We seek a crystal with a maximum zone-centre phonon frequency without LO shift of 351.8 cm⁻¹, within 20.0 cm⁻¹, among 12 crystals of space group P-4m2. Each candidate is calculated in turn with PBEsol, using Quantum ESPRESSO. For each candidate, earlier calculations provide the bulk modulus. They are summarised below.

| candidate | bulk modulus (GPa) |
|---|---|
| GaInN2 | 158.08 |
| SiGe2Pb | 55.61 |
| ZnCd2HgS4 | 65.16 |
| AlInP2 | 76.57 |
| AlAgTe2 | 50.66 |
| GaAl3N4 | 198.11 |
| B2AsP | 155.38 |
| ZnCd2HgTe4 | 44.08 |
| Ga3InSb4 | 48.19 |
| ScGa5N6 | 179.64 |
| ZnCd2HgSe4 | 54.87 |
| B2SbAs | 119.62 |

The choice among candidates rests on a trend seen earlier for crystals of space group P-4m2. There, a higher maximum zone-centre phonon frequency without LO shift mostly accompanies a higher bulk modulus.

GaInN2 is calculated first. The result is 613.7 cm⁻¹.

Since the result is too high, a candidate with a lower bulk modulus is chosen. AlInP2 has a bulk modulus of 76.57 GPa and gives 415.1 cm⁻¹.

A linear estimate based on the two most recent results suggests a bulk modulus of about 50.59 GPa. The nearest remaining crystal is AlAgTe2, whose bulk modulus is 50.66 GPa. It gives 339.8 cm⁻¹.

This is the crystal that was looked for. No further candidate needs to be examined.